### The Fermi velocity of crystals that contain tin: picking a crystal that meets a target

Our goal is a crystal with a Fermi velocity of 5.17 ×10⁵ m/s, allowing 0.30 ×10⁵ m/s either way. There are 10 crystals that contain tin to choose from, and each calculation, done with optB86b-vdW in VASP, covers one of them. For each candidate, the volume per atom is known from earlier calculations and is shown in the table.

| candidate | volume per atom (Å³) |
|---|---|
| Si2Sn (P6/mmm) | 20.264 |
| NiPtSn2 (P-3m1) | 18.762 |
| CoCuSn2 (P-3m1) | 17.687 |
| ZnNiSn2 (P-3m1) | 19.209 |
| AuPtSn2 (P-3m1) | 21.614 |
| Co2NiSn (P4/mmm) | 12.664 |
| ZnSnN2 (P-6m2) | 15.042 |
| Si2Sn (antifluorite) | 23.495 |
| AuSn (NiAs type) | 23.167 |
| NiAu2Sn (P4/mmm) | 16.858 |

Among crystals that contain tin, a larger volume per atom has mostly gone with a higher Fermi velocity in earlier results, which tells us where to look. Starting with AuSn, we get 11.40 ×10⁵ m/s. That's above the target. Next is NiAu2Sn, whose volume per atom is smaller at 16.858 Å³, and it gives 4.97 ×10⁵ m/s. That matches the target of 5.17 ×10⁵ m/s, so the search ends with this crystal.